## Searching over the pressure for a wanted density in Pd3Se2 (R32)

The question is at what pressure the density of Pd3Se2 (R32) equals 9.026 g/cm³, give or take 0.050 g/cm³. Each run is a MACE-MPA-0 calculation in MACE. Calculations can be done at 0, 2.5, 5, 7.5 and 10 GPa and at no other setting.

At 0 GPa, the result is 8.152 g/cm³. So far the result is too low. We know that pressure raises the density. That points to 2.5 GPa, which gives 8.453 g/cm³.

The linear estimate from the last two runs is about 7.3 GPa. The closest available setting is 7.5 GPa, and it gives 9.006 g/cm³. Close enough to the target of 9.026 g/cm³. The search ends after three runs.